Which of the crystals of space group Cmcm reaches the target density

The study searches 9 crystals of space group Cmcm for one with a density of 8.12 g/cm³, within 0.20 g/cm³. We compute the density for one candidate after another, using LDA in VASP 6.6.1. For every candidate, we know the mean atomic mass in advance, as the table shows.

| candidate | mean atomic mass (u) |
|---|---|
| TiSi2 | 34.7 |
| LiRhBr2 | 67.4 |
| ZrSi2 | 49.1 |
| KHCO2 | 16.8 |
| YAlSi | 48.0 |
| HfSi2 | 78.2 |
| SnS | 75.4 |
| Ti3Sn | 65.6 |
| PbS | 119.6 |

The choice follows a trend in earlier results for crystals of space group Cmcm: a higher mean atomic mass usually comes with a higher density. For YAlSi, the first candidate, we obtain a density of 4.26 g/cm³. The result falls short of the target. We therefore pick PbS, whose mean atomic mass is higher at 119.6 u, and obtain 8.18 g/cm³. That matches the target of 8.12 g/cm³, and the search stops after two runs.